Here, rev-vdW-DF2 calculations in VASP 6.6.1 locate the strain along [0001] under uniaxial stress that gives BN (P6_3/mmc) a minimum direct gap of 3.453 eV to within 0.005 eV. Only the settings -2.4, -1.6, -0.8 and 0 % are available for this search.

The first run, at 0 %, gives 3.517 eV.

The first result, from a setting at the end of the range, lies above the target. The remaining settings all lie on one side, and the search picks -1.6 % from them. This run returns 3.453 eV. This meets the target of 3.453 eV within the tolerance, so no further run follows.